There are 12 films with (100) faces to choose from, and the one wanted has a minimum direct gap of 2.4 eV, to within 0.1 eV. Its minimum direct gap is found by calculations with PBEsol in VASP 6.6.1, done for one candidate after another.

The mean nearest-neighbour distance of each candidate is already known from earlier calculations and is listed in the table below.

```
candidate        crystal structure    film  mean nearest-neighbour distance (Å)
Ga3In2As4P(100)              I-4m2   6.1 Å                               2.4878
Ga5As2P3(100)                   C2   4.4 Å                               2.5229
SrLaGaO4(100)                 I4mm   3.8 Å                               2.1030
AlGa4As4P(100)                Imm2   6.0 Å                               2.4057
TiO2(100)                 I4_1/amd   5.7 Å                               1.8561
LiCuBr2(100)                Pmn2_1   6.0 Å                               2.4028
GaAlN2(100)                 Pmn2_1   4.7 Å                               1.8398
Al5As4P(100)                 I-4m2   6.0 Å                               2.4188
AlGaInN3(100)                 P2_1  14.7 Å                               1.9294
Hf2N2O(100)                   C2/m  11.1 Å                               2.0692
Sc2TeSe2(100)                I-4m2   4.1 Å                               2.5930
LaScO3(100)                   Pnma  11.5 Å                               2.1142
```

Among films with (100) faces, the minimum direct gap has mostly been found to decrease as the mean nearest-neighbour distance becomes larger in earlier results, so this helped decide which candidate to try next. Starting with SrLaGaO4(100), the minimum direct gap comes out as 3.0 eV. The result lies above the target, so LaScO3(100) is tried next, as its mean nearest-neighbour distance is larger (2.1142 Å). It gives 3.7 eV. Against the rule of thumb, LaScO3(100) gives a value further from the target. So the mean nearest-neighbour distance is only a rough guide, and more candidates are tried. Since the result is above the target, a crystal with a larger mean nearest-neighbour distance is chosen next. This is Al5As4P(100), whose mean nearest-neighbour distance is 2.4188 Å, and it gives 0.5 eV. The value is too low. The next choice is therefore LiCuBr2(100), which has a smaller mean nearest-neighbour distance of 2.4028 Å, and its result is 2.4 eV. This matches the target of 2.4 eV within the tolerance, so the search among the crystals ends here.